Among 11 crystals of space group Amm2, we seek one whose formation energy equals -2.61 eV/atom within 0.10 eV/atom, evaluating the candidates one after another with PBEsol in VASP 6.6.1. For each candidate, the mean nearest-neighbour distance has already been calculated, and these values are collected in the following table.

| candidate | mean nearest-neighbour distance (Å) |
|---|---|
| CdHgTeSe | 2.745 |
| ScNbF8 | 1.948 |
| Sr2Fe4P3Br3 | 2.435 |
| KHf2InSe6 | 2.690 |
| La2Mg3Cd5 | 2.894 |
| Au3Pd3Sn2 | 2.807 |
| Ti2TaNi2PdGe3 | 2.452 |
| Cu5IrWMo | 2.538 |
| Zr3Ta5N8 | 2.206 |
| Ta5Mo3N8 | 2.176 |
| MgTaVO6 | 1.796 |

Previous results for crystals of space group Amm2 suggest that their formation energy mostly rises with the mean nearest-neighbour distance, being higher where the mean nearest-neighbour distance is larger. This relation guided which candidates were tried.

We begin with Sr2Fe4P3Br3, which gives -0.61 eV/atom.

To bring the result down, we choose a crystal with a smaller mean nearest-neighbour distance, MgTaVO6 at 1.796 Å, which gives -2.59 eV/atom.

The search thus ends with this crystal as the one that was sought.